# Tuning the volume per atom of ZrHf4N5 (R-3m) by pressure

We ask at which pressure the volume per atom of ZrHf4N5 (R-3m) reaches 11.360 Å³, within 0.040 Å³. PET-MAD-S 1.6 calculations in UPET answer this. Calculations are available only at 0, 5, 10 and 15 GPa.

Run one uses 10 GPa and gives 11.272 Å³.

The value so far is too low. Since pressure lowers the volume per atom, the next run uses 0 GPa. It gives 11.739 Å³.

The results at 0 GPa and 10 GPa lie on either side of the target. A run at 5 GPa gives 11.492 Å³.

Between the neighbouring settings 5 GPa and 10 GPa, the result passes through the target of 11.360 Å³. Neither setting is within the tolerance. The nearest result is 11.272 Å³ at 10 GPa. By linear interpolation, the target would be reached at about 8.0 GPa.

The runs are summarized below in the order performed.

```
pressure (GPa)	volume per atom (Å³)
10	11.272
0	11.739
5	11.492
```